## Adjusting the strain along [010] under uniaxial stress to bring MgGe2SnSb4 (Cm) to a target density

MgGe2SnSb4 (Cm): which strain along [010] under uniaxial stress gives a density of 6.053 g/cm³, to within 0.010 g/cm³? Calculations with MACE-MPA-0 in MACE should answer this. Calculations are limited to the settings -3, -1.5, 0, +1.5 and +3 %.

Run 1, at +3 %, gives 5.936 g/cm³. +1.5 % next, because the value is too low and stretching a crystal usually lowers its density. Result: 5.996 g/cm³. The last two runs, joined by a straight line, meet the target at roughly +0.1 %. Using 0 %, the nearest available, gives 6.057 g/cm³. Inside the tolerance, so search finished. Total: three runs.